This search looks for the pressure that brings the density of NaAuBr2 (R-3m) to 6.453 g/cm³ within 0.030 g/cm³. All runs use r2SCAN in GPAW. The available settings are 0, 0.5, 1 and 2 GPa, and runs at settings in between are not possible.

At 0 GPa, the first result is 6.210 g/cm³. At present the value is too low. Physics tells us that pressure raises the density, so 0.5 GPa comes next. Its result is 6.301 g/cm³.

From the last two runs, a straight line puts the target at about 1.34 GPa. Closest to that is 1 GPa, with a result of 6.388 g/cm³. Next comes 2 GPa, further along the same direction, because the last step was too small. The result is 6.549 g/cm³. Neither 1 GPa nor 2 GPa is close enough, although these neighbouring settings give results on either side of 6.453 g/cm³. Of the two, 1 GPa is closer, at 6.388 g/cm³. A linear estimate between them reaches the target at roughly 1.40 GPa.